**Searching crystals that contain calcium for a given minimum direct gap**

Which of 11 crystals that contain calcium has a minimum direct gap of 2.33 eV, within 0.10 eV? We calculate the minimum direct gap with PBEsol in Quantum ESPRESSO, one candidate at a time. Previous calculations provide the volume per atom of all candidates, and the following table summarizes them.

| candidate | structure | volume per atom (Å³) |
|---|---|---|
| CaH2 | Pnma | 11.4 |
| CaZnCdSe3 | P3m1 | 28.0 |
| Ca2TeS | R-3m | 26.5 |
| Ca3Te2Se | P-6m2 | 29.4 |
| Ca3BiN | Pm-3m | 22.7 |
| CaSnO3 | I4/mcm | 12.5 |
| Ca2ZnF6 | Immm | 12.3 |
| Ca2ScTaO6 | P4/mmm | 12.8 |
| CaScTlN2 | R3m | 15.6 |
| Ca3AsI3 | Pm-3m | 33.1 |
| KCaHfNbO6 | F-43m | 13.0 |

The choice of the next candidate follows a trend seen in earlier results for crystals that contain calcium: a larger volume per atom mostly comes with a smaller minimum direct gap.

For Ca2ScTaO6, our first candidate, the calculation yields 2.00 eV. This result is too low, so we turn to a crystal with a smaller volume per atom: CaH2, whose volume per atom is 11.4 Å³. It gives 3.56 eV. From a linear estimate through the last two points, the target requires a volume per atom near 12.5 Å³. The nearest remaining candidate is CaSnO3, at 12.5 Å³, which gives 2.36 eV. This is the crystal the search looks for, and the search ends after three runs.